**Target density among crystals that contain fluorine**

The aim is to find, among 13 crystals that contain fluorine, a crystal whose density is 6.5 g/cm³ within 0.2 g/cm³. Each candidate is calculated in turn with optB88-vdW in CP2K. The mean atomic mass of each candidate is already known and is listed below.

| candidate | structure | mean atomic mass (u) |
|---|---|---|
| La2CF | R-3m | 77.2 |
| Na4Cl3F | Pm-3m | 27.2 |
| Li3AgF4 | Pm-3m | 25.6 |
| K2NaInF6 | Fm-3m | 33.0 |
| NaBF4 | Cmcm | 18.3 |
| KAuF4 | I4/mcm | 52.0 |
| AgBiNF | P3m1 | 87.5 |
| KF | rock salt | 29.0 |
| CsLi3F4 | Pm-3m | 28.7 |
| AgF | rock salt | 63.4 |
| SnAsF | P3m1 | 70.9 |
| CuAgF2 | P4/mmm | 52.4 |
| K2TeBrF6 | Fm-3m | 40.0 |

Earlier results for crystals that contain fluorine show that those with a higher mean atomic mass mostly have a higher density. This guides the choice among the candidates.

1. Starting with AgBiNF, the result is 7.4 g/cm³.
2. The result is above the target. A lower mean atomic mass is chosen next: La2CF, with 77.2 u, which gives 6.4 g/cm³.

This crystal meets the target within the tolerance. The search is complete.